### Selecting from sheets that contain selenium by electron affinity

Among 10 sheets that contain selenium, we looked for an electron affinity of 5.7 eV, within 0.1 eV. The electron affinity was computed with PBE in VASP for one candidate at a time. The table below lists the band gap of each candidate from earlier calculations.

```
candidate      band gap (eV)
Bi2Se2O                  1.0
TiSn2Se6                 0.0
YGeSbSe4                 1.2
Ge4TeSe2S                1.1
MnPtSe4                  0.3
Bi3Sb3Se5S4              0.6
ZrTiSe4                  0.0
GaGeSbSe4                0.4
Bi2Sb2Te3SeS2            0.6
Zr2PtSe3S3               0.7
```

Among sheets that contain selenium, a larger band gap mostly goes with a smaller electron affinity, according to earlier results. This trend guided the search.

The first candidate is Bi2Se2O. Its electron affinity is 4.3 eV. The result falls short of the target. TiSn2Se6, with its smaller band gap of 0.0 eV, gives 5.7 eV. This crystal meets the target of 5.7 eV, and the search ends.